### Search over biaxial strain in the (001) plane for a chosen mean nearest-neighbour distance of Ti2AlCu (P4/mmm)

At which biaxial strain in the (001) plane does the mean nearest-neighbour distance of Ti2AlCu (P4/mmm) reach 2.7101 Å, within 0.0005 Å? I answer this with PBEsol calculations in GPAW. The available settings are -1, -0.5, 0, +0.5 and +1 %. I cannot run the calculation at any other value.

Starting at 0 %, I get 2.7148 Å. The value so far is too high. Since stretching a crystal usually moves its atoms apart, I moved to −0.5 %, which gave 2.7100 Å. The run at −0.5 % meets the target of 2.7101 Å with 2.7100 Å, after two runs in total.